The minimum optical phonon frequency of WMo2 (CdI2 type) is to reach 182.3 cm⁻¹, within 1.0 cm⁻¹, by choice of the biaxial strain in the (0001) plane. Runs use r2SCAN in VASP. No settings other than 0, +1.2, +2.4 and +3.6 % are available for runs.

First run at +2.4 %: 166.8 cm⁻¹. The result lies below the target, and a single run gives no direction. The run at +1.2 % gives 174.6 cm⁻¹. By a straight line through the last two runs, the target lies near 0.0 %. At 0 %, the nearest available setting, the result is 182.1 cm⁻¹. The result is within the tolerance, and the search stops.